# Tuning the lattice parameter a of RuSnAs2 (R3m) by pressure

I want to find the pressure at which RuSnAs2 (R3m) has a lattice parameter a of 4.0539 Å, within 0.0006 Å. For this, I run TPSS calculations in VASP 6.6.1. The set of settings I can compute is fixed to 0, 0.5, 1 and 2 GPa, and no other setting can be checked.

My first calculation is at 0 GPa, with a result of 4.0623 Å. So far the value is too high. It is known that pressure usually shortens the lattice parameters. I therefore choose 0.5 GPa as the next setting and obtain 4.0576 Å. A straight line through the last two runs reaches the target at about 0.89 GPa. The nearest available setting is 1 GPa, which gives 4.0539 Å. With this the target is met, and I close the search after three runs.